**Finding the pressure that gives InN (wurtzite) a target volume per atom**

For InN (wurtzite), which pressure brings the volume per atom to 15.39 Å³, within 0.02 Å³? Each trial is an AM05 calculation in ABINIT. The available settings are 0, 1.5, 3 and 4.5 GPa. There are no runs at any other setting.

The first run is at 0 GPa and gives 15.55 Å³.

The value so far is too high. Since pressure lowers the volume per atom, the next setting to try is 3 GPa, on the side that this points to. It gives 15.22 Å³.

A straight line through the last two runs reaches the target at about 1.5 GPa. The nearest available setting is 1.5 GPa, which gives 15.38 Å³.

That is close enough to 15.39 Å³, within the tolerance, so the search ends after three runs.